Finding the pressure that gives ZnHgS2 (P3m1) a target density

For ZnHgS2 (P3m1), I searched for the pressure that brings the density to 6.22 g/cm³ ± 0.01 g/cm³. All runs used Stillinger-Weber in LAMMPS. In this setup, runs are possible only at 0, 1, 2 and 3 GPa.

I started at 0 GPa and obtained 6.14 g/cm³. So far the result is too low. It is known that pressure raises the density. On that basis I continued with 2 GPa, which gave 6.28 g/cm³. From a straight line through the last two runs I expected the target near 1.1 GPa. The run at 1 GPa, the nearest setting, gave 6.21 g/cm³. At 1 GPa I obtained 6.21 g/cm³, which meets the target. In total I needed three runs.